The band gap of crystals that contain indium and the selection of a candidate

Calculations with PBE in GPAW are used, one candidate at a time, to find which of 10 crystals that contain indium has a band gap of 1.45 eV to within 0.05 eV. The crystal structures had been relaxed beforehand with PBEsol. The following table gives the known mean atomic mass of every candidate.

| candidate | structure | mean atomic mass (u) |
|---|---|---|
| GaIn3N4 | Amm2 | 58.8 |
| AlInAsP | Pmn2_1 | 61.9 |
| Ga3InTl2P6 | P-4m2 | 76.5 |
| Al2InSbAs2 | I-4m2 | 73.4 |
| Ga4InAsP4 | I-4 | 59.3 |
| Al2In2AsP3 | Pmm2 | 56.4 |
| AlInSbP | Pm | 73.6 |
| In3Co | P4_2/mnm | 100.8 |
| Al2Ga3InP6 | P-4m2 | 47.0 |
| Al2InPt | P-3m1 | 91.0 |

Among crystals that contain indium, a higher mean atomic mass has mostly gone with a smaller band gap in earlier results, and the choice of candidates follows this.

The first candidate is In3Co, with a band gap of 0.00 eV. The result is too low, so the next candidate should have a lower mean atomic mass: AlInAsP, at 61.9 u, which gives 1.31 eV. A straight line through the last two results puts the target at a mean atomic mass of about 57.7 u. Of the candidates left, GaIn3N4 comes nearest at 58.8 u, and it gives 0.00 eV. Against the rule of thumb, GaIn3N4 lands further from the target, which shows that mean atomic mass alone does not decide the outcome. The search goes on. To bring the value up, the next candidate is Al2Ga3InP6, whose mean atomic mass is lower at 47.0 u. The result is 1.43 eV. After four runs, Al2Ga3InP6 is found to meet the target of 1.45 eV with 1.43 eV.